# On the thickness of a hydrogen-capped film with (111) faces required for a target band gap in Si (diamond)

At which thickness of a hydrogen-capped film with (111) faces the band gap of Si (diamond) reaches 0.851 eV, within 0.010 eV, is determined below by a series of PBE calculations in VASP 6.6.1. The available runs are restricted to the settings 9.5, 12.6, 15.8 and 18.9 Å.

The search starts at 12.6 Å, where the result is 1.004 eV. The value is too high, but one run alone does not indicate the direction of change, so a second run follows at 18.9 Å, giving 0.857 eV. The value is within the tolerance of the target, so the search stops here, after two runs in total.